### Worked example: searching crystals of space group Cm for a target minimum direct gap

We are looking for a minimum direct gap of 1.362 eV, within 0.100 eV, among 16 crystals of space group Cm. The minimum direct gap is calculated for one crystal at a time, with WC in GPAW. The atomic positions and cell shapes were taken from a relaxation with PBEsol.

The candidates and their known mean atomic mass are as follows.

| candidate | mean atomic mass (u) |
|---|---|
| Al2GaSb2As | 73.7 |
| ZnGe2SnN4 | 48.2 |
| SiGeSnN4 | 39.4 |
| Cd4Te2SeS | 102.0 |
| Al2GaIn2P5 | 50.8 |
| Sc2AlGaO6 | 28.3 |
| AlGaIn2O6 | 42.2 |
| K3TaNb2O9 | 41.9 |
| Lu2AlGaO6 | 54.3 |
| Zn3CdO4 | 46.6 |
| Ta2NbSbO10 | 52.6 |
| Al4GaSb5 | 78.6 |
| MgCd2HgSe4 | 95.7 |
| Al2InSb2As | 81.2 |
| Al3InAs3P | 56.4 |
| YGa2N3 | 45.1 |

Among crystals of space group Cm, a higher mean atomic mass has mostly gone with a smaller minimum direct gap in earlier results, which tells us where to look. We start with Zn3CdO4, which gives 0.251 eV. This is too low, so a crystal with a lower mean atomic mass is chosen next: Sc2AlGaO6, with a mean atomic mass of 28.3 u. It gives 3.896 eV. A straight line through the last two results puts the target at a mean atomic mass of about 41.0 u. Of the remaining candidates, K3TaNb2O9 comes nearest (41.9 u), and it gives 2.392 eV. Too high a result points to a higher mean atomic mass, and YGa2N3, at 45.1 u, is calculated next, yielding 1.308 eV. The result is close enough, so the search can stop here with this crystal.